# Searching crystals of space group Pmmm for one with a wanted density

To find, among 13 crystals of space group Pmmm, the one with a density of 5.6 g/cm³, within 0.2 g/cm³, I calculated the candidates one by one using PBE in VASP 6.6.1.

The mean atomic mass was known beforehand for all candidates, and I have listed it in the table below.

```
candidate  mean atomic mass (u)
Be                         9.01
GeSbTe3                  115.44
Si5Br2                    42.89
AlN                       20.49
Be2Cd2S                   54.98
TiPdSe2                   78.06
InBiO                    113.27
Rb2P2Te                   72.10
AlH2                       9.67
SrLi3                     27.11
TiHO                      21.62
Be3ReH                    42.85
SiB                       19.45
```

Among crystals of space group Pmmm, a higher mean atomic mass has mostly gone with a higher density in earlier results, which helped decide which candidate to try. To begin with I took AlN, which gave 2.8 g/cm³. The value fell short, so I went on to Rb2P2Te, whose mean atomic mass of 72.10 u is higher. It came out at 2.7 g/cm³. Rb2P2Te did not behave as the rule of thumb suggested and moved the result away from the target. Evidently the mean atomic mass is not the whole story, and I kept going. Being too low, the result pointed to a crystal with a higher mean atomic mass. That was GeSbTe3, at 115.44 u, with a result of 6.2 g/cm³. From a straight line through the last two results I estimated a mean atomic mass of about 108.01 u, and InBiO, at 113.27 u, was the closest one still untried. Its result was 6.7 g/cm³. Against expectation, the value for InBiO drifted away from the target, a sign that the mean atomic mass is not all that matters. I went on searching. Since the result was above the target, I moved to TiPdSe2, with a lower mean atomic mass of 78.06 u, and got 5.6 g/cm³. That makes this crystal the one being looked for, and the search stops here.